### Searching crystals that contain caesium for a target formation energy

Which of 9 crystals that contain caesium has a formation energy of −1.473 eV/atom, within 0.070 eV/atom? We calculated the formation energy for one candidate at a time with PBE in VASP. The mean atomic mass is already known for each candidate:

\begin{tabular}{lrr}
\hline
candidate & structure & mean atomic mass (u) \\
\hline
Cs2Pb2Br3Cl3 & P-4m2 & 103 \\
Cs2RbGa9 & I-4m2 & 82 \\
Cs6Cr2O5 & Cm & 75 \\
Cs2HgPbBr6 & P4/mmm & 115 \\
Cs2Sr2Br3Cl3 & P-4m2 & 79 \\
CsV2AuPt & P2\_1/c & 125 \\
CsKAgSbCl6 & F-43m & 61 \\
CsGa3 & I-4m2 & 86 \\
Cs3Rb5Pb2Cl12 & R32 & 76 \\
\hline
\end{tabular}

The choice is guided by earlier results for crystals that contain caesium: in these, a higher mean atomic mass usually comes with a higher formation energy. For Cs2Sr2Br3Cl3, the first candidate, the formation energy is −2.205 eV/atom. That is too low, so next is a crystal with a higher mean atomic mass: Cs2Pb2Br3Cl3, at 103 u. It gives −1.464 eV/atom. This meets the target of −1.473 eV/atom, so it is the crystal in question.